A target lattice parameter c of 12.11 Å, with a tolerance of 0.02 Å, is set for KNaNiF4 (I4mm). The required pressure is located by calculations with PBE in VASP. Only the settings 0, 2.5, 5 and 7.5 GPa are available for runs.

The first run, at 0 GPa, gives 12.60 Å. The value obtained so far is too high. Since pressure usually shortens the lattice parameters, 2.5 GPa was run next, and 12.40 Å was obtained. From a straight line through the two most recent results, the target is expected near 6.1 GPa. At 5 GPa, the closest available setting, 12.24 Å is obtained. A straight-line estimate through the last two points gives about 7.0 GPa. The nearest available setting is 7.5 GPa, and it yields 12.11 Å. The tolerance is met, and the search is concluded after four runs.

The runs described above are collected in the following table in chronological order.

| pressure (GPa) | c (Å) |
|---|---|
| 0 | 12.60 |
| 2.5 | 12.40 |
| 5 | 12.24 |
| 7.5 | 12.11 |